The task is to find, among 10 crystals that contain nitrogen, a crystal with a formation energy of -0.5526 eV/atom, to within 0.0400 eV/atom. Each candidate is calculated separately with rev-vdW-DF2 in Quantum ESPRESSO 7.5. The mean nearest-neighbour distance of each candidate has been calculated before. These results are collected below.

```json
[
  {"candidate": "InBN2 (Amm2)", "mean nearest-neighbour distance (Å)": 1.60},
  {"candidate": "AlBN2 (R3m)", "mean nearest-neighbour distance (Å)": 1.65},
  {"candidate": "Al2B2PN3 (P-6m2)", "mean nearest-neighbour distance (Å)": 1.86},
  {"candidate": "Ga3B3AsN5 (P3m1)", "mean nearest-neighbour distance (Å)": 1.73},
  {"candidate": "GaBAsN (P-6m2)", "mean nearest-neighbour distance (Å)": 1.91},
  {"candidate": "BSbN2 (Cmm2)", "mean nearest-neighbour distance (Å)": 1.62},
  {"candidate": "Ga2PN (P-3m1)", "mean nearest-neighbour distance (Å)": 2.30},
  {"candidate": "Ga5BN6 (P-62m)", "mean nearest-neighbour distance (Å)": 1.72},
  {"candidate": "AuBiNCl (R3m)", "mean nearest-neighbour distance (Å)": 2.55},
  {"candidate": "InB2N3 (P6_3/mcm)", "mean nearest-neighbour distance (Å)": 1.57}
]
```

Earlier results for crystals that contain nitrogen show that those with a larger mean nearest-neighbour distance mostly have a higher formation energy. We use this to guide the choice.

1. We begin with BSbN2. Its formation energy comes out as 0.2733 eV/atom.
2. That is too high, so next we pick a crystal with a smaller mean nearest-neighbour distance: InB2N3, at 1.57 Å. It gives -0.5701 eV/atom.

The calculation for InB2N3 gives -0.5701 eV/atom, which is close enough. This is the answer.